At which strain along [001] under uniaxial stress does the density of AlRu (CsCl type) reach 8.13 g/cm³, within 0.01 g/cm³? We answer this with r2SCAN+SOC calculations in the unnamed plane-wave code. The setting must come from the list -3.6, -2.4, -1.2 and 0 %, as these are the only values at which a run is possible.

The first run, at -2.4 %, gives 8.09 g/cm³. The value so far is too low. Since stretching a crystal usually lowers its density, the next run moves to -3.6 %, which gives 8.13 g/cm³. With this value inside the tolerance, the search stops. It takes two runs in all.